Screening crystals that contain selenium for a chosen band gap

With PBE+D3 in PySCF 2.15.1, the band gap of 13 crystals that contain selenium is calculated in turn to find one within 0.05 eV of 0.81 eV. These calculations use structures previously relaxed with PBE+D3(BJ). For all candidates the mean atomic mass is known beforehand:

```
candidate    structure  mean atomic mass (u)
Bi4Se3            C2/m                 153.3
Al2Se2BrCl        Pmm2                  54.5
BiSb3Te4Se2         Pm                 124.3
Se5S4               P1                  58.1
Bi3SbTe5Se          Pm                 146.6
Ga4SeS3           P3m1                  56.8
In2Se3            Pnma                  93.3
Sb4Se3S3        Pmn2_1                  82.0
Bi4TeSe2          C2/m                 160.2
GeSeS             P3m1                  61.2
InSe               R3m                  96.9
Ga2In2SeS3        P3m1                  68.0
Bi8TeSe5          P2/m                 156.7
```

For crystals that contain selenium, earlier results link a higher mean atomic mass to lower values of band gap in most cases, which guides the choice of candidate. The first result, for Bi4Se3, is 0.00 eV. Too low. Moving to a lower mean atomic mass, the next candidate is Sb4Se3S3 (82.0 u), which yields 0.90 eV. By a straight line through the last two points, the target lies at a mean atomic mass near 89.1 u. The closest candidate left, In2Se3 at 93.3 u, yields 0.79 eV. The search therefore ends here with the crystal sought.